### A search among crystals of space group P3m1 for a given longitudinal speed of sound

The aim of this search is to find which of 10 crystals of space group P3m1 has a longitudinal speed of sound of 3.3 km/s, within 0.2 km/s. The longitudinal speed of sound is calculated for one candidate at a time with PET-MAD-S 1.6 in UPET 0.3.1.

The known values of mean atomic mass for the candidates are collected in the table below.

<table>
<tr><th>candidate</th><th>mean atomic mass (u)</th></tr>
<tr><td>Ga3SbAsP</td><td>72.80</td></tr>
<tr><td>Al3Ga3AsN5</td><td>36.26</td></tr>
<tr><td>InCuTe2</td><td>108.39</td></tr>
<tr><td>Ru2Mo2As3C</td><td>78.85</td></tr>
<tr><td>YScIn2N4</td><td>52.44</td></tr>
<tr><td>Si9GePb2C12</td><td>36.83</td></tr>
<tr><td>Cd2HgSe3</td><td>110.39</td></tr>
<tr><td>Cd2HgS3</td><td>86.93</td></tr>
<tr><td>Cd2HgTe3</td><td>134.70</td></tr>
<tr><td>ReWMoO9</td><td>50.83</td></tr>
</table>

Earlier results for crystals of space group P3m1 show that those with a higher mean atomic mass mostly have a lower longitudinal speed of sound, and this guides the choice of candidates.

The first candidate is Si9GePb2C12, whose longitudinal speed of sound comes out as 8.6 km/s.

The last result is too high, so a crystal with a higher mean atomic mass was taken next: Cd2HgSe3, with a mean atomic mass of 110.39 u. It gave 3.3 km/s.

This crystal meets the requirement, and the search is accordingly closed.